Which of the 14 crystals of space group P4/mmm has a Debye temperature of 543.90 K, give or take 20.00 K? I checked one candidate at a time with SevenNet-l3i5 calculations in SevenNet.

Here is the volume per atom for each candidate, taken from earlier calculations:

```
candidate   volume per atom (Å³)
NiIr                      12.686
HfTaC2                    11.846
Ga2Ir                     17.631
RbLaHf2O6                 14.198
Ti3NbN4                    9.981
HfNbNi2                   15.482
NbAlPb2O6                 12.694
SrHfAl2O6                 10.199
TaAlPb2O6                 12.589
Al2CoIr                   12.524
Ca6SiSnO2                 21.894
BaZrAl2O6                 10.767
Ba3HfNb2O9                14.538
GaAlN2                     9.122
```

The guide here was a trend from earlier results for crystals of space group P4/mmm, in which a larger volume per atom mostly comes with a lower Debye temperature. I started with BaZrAl2O6, which gave 638.18 K. Too high, so I picked NbAlPb2O6, whose volume per atom of 12.694 Å³ is larger. Its result was 470.92 K. Going by a straight line through the last two results, a volume per atom of about 11.853 Å³ should hit the target. That made HfTaC2, with 11.846 Å³, the next choice, and it gave 515.97 K. The search has come to an end without a match. Going by the results so far and the rule that guided the search, the crystal we want should have a volume per atom between 10.767 Å³ and 11.846 Å³, but none of the untried candidates falls in that range. The closest I got was HfTaC2, at 515.97 K.